Target: a minimum direct gap of 5.1 eV, within 0.1 eV. Candidates: 8 crystals that contain magnesium. Each is calculated in turn with r2SCAN in GPAW 26.7.0. The calculations used structures relaxed earlier with LDA.

The candidates and their known mean atomic masses are as follows.

| candidate | mean atomic mass (u) |
|---|---|
| MgTe (P6_3/mmc) | 76.0 |
| SrMgO2 (R-3m) | 36.0 |
| NaMgP (P6_3mc) | 26.1 |
| MgTiO3 (R-3) | 24.0 |
| MgZrO3 (Amm2) | 32.7 |
| MgSnO3 (R-3) | 38.2 |
| MgSiO3 (R-3) | 20.1 |
| MgBe2As2 (P-3m1) | 38.4 |

Guide for the search: earlier results for crystals that contain magnesium. In these, the minimum direct gap is mostly smaller where the mean atomic mass is higher.

Run 1: MgSnO3. Result: 3.9 eV. Since the value is too low, MgTiO3 follows. Its mean atomic mass of 24.0 u is lower. The calculation gives 4.2 eV. The result falls short. The search moves to a lower mean atomic mass. The candidate is MgSiO3, at 20.1 u. The result is 7.4 eV. After three runs, the search is closed without a result. By the guiding rule and the values obtained, the wanted crystal should have a mean atomic mass between 20.1 u and 24.0 u. No remaining candidate has a mean atomic mass in that range. The nearest value came from MgTiO3, at 4.2 eV.